SiO2 (I-42d): finding the right pressure for a target band gap

Here's the question. At what pressure does the band gap of SiO2 (I-42d) reach 5.972 eV, within 0.030 eV? We answer it with PBEsol calculations in Quantum ESPRESSO 7.5. Structures first, then these numbers. The structures were relaxed with PBE. Runs are possible at 0, 2.5, 5 and 7.5 GPa. That's the full list.

We start at 0 GPa. That gives 5.719 eV. The first run used the extreme setting. Its value came out too low. That leaves one direction. We try 2.5 GPa and get 5.990 eV. That is within the tolerance. We stop here. For exactly 5.972 eV, interpolation between the runs gives about 2.33 GPa.